Tuning the density of CsScBr2Cl (P4/mmm) by biaxial strain in the (110) plane

Task: find the biaxial strain in the (110) plane at which the density of CsScBr2Cl (P4/mmm) reaches 4.066 g/cm³, within 0.007 g/cm³. Calculations with PET-MAD-S 1.6 in UPET 0.3.1 answer this. Runs are possible only at 0, +0.75, +1.5 and +2.25 %.

Run 1 is at 0 %: 4.080 g/cm³. Stretching a crystal usually lowers its density. As the value is too high, +1.5 % is the next setting to try. It gives 4.011 g/cm³. Next is +0.75 %, between 0 % and +1.5 %, which bracket the target. It gives 4.045 g/cm³. Look at 0 % and +0.75 %. No other setting lies between them. The target of 4.066 g/cm³ falls between their results. But both results miss the tolerance. So the search ends with 0 % as the closest, at 4.080 g/cm³. Drawing a straight line between the two results gives about +0.30 %.

The table gives every run from the preceding steps, ordered as they were performed.

| strain (%) | density (g/cm³) |
|---|---|
| 0 | 4.080 |
| 1.5 | 4.011 |
| 0.75 | 4.045 |